At which biaxial strain in the (0001) plane does the density of SiGeO4 (P321) reach 2.73 g/cm³, within 0.01 g/cm³? r2SCAN calculations in VASP answer this. No setting other than -2.4, -1.6, -0.8 and 0 % can be run.

The first run, at -2.4 %, gives 2.84 g/cm³. So far the result is too high, and stretching a crystal usually lowers its density. The search therefore moves to -1.6 % and obtains 2.80 g/cm³. The linear estimate from the last two runs is about -0.20 %, so the next run is at 0 %, the closest available setting: 2.73 g/cm³. The result is close enough to 2.73 g/cm³, and the search ends here.